Finding the biaxial strain in the (10-10) plane that gives BiFeO3 (R3c) a target maximum zone-centre phonon frequency without LO shift

We want to find the biaxial strain in the (10-10) plane at which BiFeO3 (R3c) has a maximum zone-centre phonon frequency without LO shift of 627.1 cm⁻¹, to within 0.2 cm⁻¹, using r2SCAN in the unnamed plane-wave code. Runs are only possible at the following settings: -2, -1, 0, +1 and +2 %.

The search begins at 0 %, where the value is 629.9 cm⁻¹. The value is too high, and one run cannot show which direction helps, so we add a run at -1 %, giving 634.6 cm⁻¹. From a straight line through the previous two points, the target should lie at roughly +0.6 %. Running at the nearest setting, +1 %, gives 627.2 cm⁻¹. This lies within the tolerance of the target, so the search ends here, after three runs.